Calculations with r2SCAN in the unnamed plane-wave code serve to establish the thickness of a film with (11-20) faces at which ZnCdSeS (R3m) attains a band gap of 1.98 eV, within 0.03 eV. The available runs are restricted to the settings 4, 6, 8 and 10 Å.

The initial run is made at 8 Å and gives 2.15 eV.

The result lies above the target. To establish the direction, a second calculation is carried out at 4 Å, which yields 2.66 eV.

Since the last step increased the distance to the target, the setting is changed to 10 Å, on the opposite side. The result is 1.98 eV.

This meets the target within the tolerance, and the search is concluded.

All calculations are collected in the following table, in order of execution.

```
thickness (Å),band gap (eV)
8,2.15
4,2.66
10,1.98
```